At which biaxial strain in the (001) plane does the density of Sn7C (P-43m) reach 5.96 g/cm³, within 0.01 g/cm³? Calculations with r2SCAN in the unnamed code are used to answer this question. Calculations are available only at the following settings: -4.5, -3, -1.5 and 0 %.

The first run, at 0 %, gives 5.88 g/cm³. It is well established that stretching a crystal usually lowers its density. As the current result was too low, the setting -3 % was the sensible next choice, and it returned 6.04 g/cm³. The two latest results, joined by a straight line, suggest about -1.5 %. At -1.5 %, the closest available value, the calculation gives 5.96 g/cm³. With this result inside the tolerance, the search is complete after three runs.